Which of 12 sheets that contain hydrogen has an ionisation energy of 5.9 eV, within 0.1 eV, is examined here with HSE06@PBE in GPAW 26.7.0, the ionisation energy being calculated for one candidate at a time. The crystal structures had previously been relaxed with PBE+D3(BJ). For each candidate, the band gap obtained in earlier calculations is given in the table below.

| candidate | form | band gap (eV) |
|---|---|---|
| MgZnH4O4 | 2 layers | 4.442 |
| SrH4O3 | 2 layers | 5.821 |
| CaCdH4O4 | 2 layers | 4.365 |
| Mg4H2O5 | single layer | 4.158 |
| MgH2O2 | single layer | 4.958 |
| CaH2O2 | 4 layers | 5.333 |
| CaHBr | 3 layers | 5.484 |
| HC | 4 layers | 4.505 |
| ZrP2H2O6 | single layer | 6.421 |
| H3OF | single layer | 9.200 |
| AlHO2 | 3 layers | 6.085 |
| LiPH2O2 | 2 layers | 6.777 |

Earlier results for sheets that contain hydrogen show that those with a larger band gap mostly have a higher ionisation energy. This trend was used to guide the choice of candidates.

The search is begun with H3OF, giving 10.6 eV. The result lies above the target. Accordingly, MgH2O2, whose band gap of 4.958 eV is smaller, is calculated next and gives 6.0 eV. This crystal is therefore the one that was sought, and the search was concluded after two runs.